We want to find the share of S replaced by Te that brings the volume per atom of CaMg2S3 (P-3m1) to 28.468 Å³, with a tolerance of 0.400 Å³, using r2SCAN calculations in the unnamed code. Only the settings 0, 16.7, 50, 83.3 and 100 % are open to calculation, so the search proceeds over this list alone.

We begin at 16.7 % and obtain 20.830 Å³. Because the value is too low and one point fixes no direction, we take a second point at 50 %, where we find 24.396 Å³. A linear estimate from the last two points puts the target at roughly 88 %, so the next run is at 83.3 %, the nearest setting we can use. It yields 26.783 Å³. That moved towards the target without reaching it, so the next run goes on to 100 % and yields 28.293 Å³. The result lies within the tolerance, and the search for 28.468 Å³ is complete after four runs.

The table below lists all the runs described above, in the order in which they were made.

| share replaced (%) | volume per atom (Å³) |
|---|---|
| 16.7 | 20.830 |
| 50 | 24.396 |
| 83.3 | 26.783 |
| 100 | 28.293 |